## Looking among crystals that contain aluminium for one with the wanted band gap

The task is to pick out, from 11 crystals that contain aluminium, a crystal whose band gap is 1.992 eV within 0.200 eV. Each candidate is calculated in turn with PBE0, using VASP. Before these calculations, the structures had been relaxed with PBEsol.

We already know the mean atomic mass of all the candidates. They are listed here:

| candidate | structure | mean atomic mass (u) |
|---|---|---|
| AlP | zinc blende | 28.98 |
| Al2Ga3P4N | R3m | 40.10 |
| Sc4AlGaN6 | Cm | 30.05 |
| Al2O3 | P-3m1 | 20.39 |
| Al2AsP | Cm | 39.96 |
| GaAlN2 | P-6m2 | 31.18 |
| Al3InN4 | P-43m | 31.47 |
| Al2GaB5N8 | Pm | 18.11 |
| ScAl2N3 | P3m1 | 23.49 |
| Al2SbAs | P-4m2 | 62.66 |
| InAlSb2 | R3m | 96.33 |

Among crystals that contain aluminium, a higher mean atomic mass has mostly gone with a smaller band gap in earlier results. That helped decide which candidate to try.

The first calculation, for Al2O3, gave 7.194 eV. Too high, so the search moved to a higher mean atomic mass. The next candidate, Al2SbAs with 62.66 u, gave 2.053 eV. Since that is close enough to 1.992 eV, this crystal is the one the search was meant to find, and the search ends after two runs.